Using VASP with PBEsol, we change the strain along [0001] under uniaxial stress for GaIn3P4 (R3m) until its mean nearest-neighbour distance lies within 0.001 Å of 2.477 Å. Only -1.5, 0, +1.5 and +3 % are available as settings for the runs.

The first run, at 0 %, gives 2.470 Å.

So far the result is too low, and stretching a crystal usually moves its atoms apart. The search therefore moves to +3 % and obtains 2.485 Å.

A straight line through the last two runs reaches the target near +1.4 %. The nearest available setting is +1.5 %, which gives 2.477 Å.

That meets the target 2.477 Å within the tolerance. Search complete after three runs.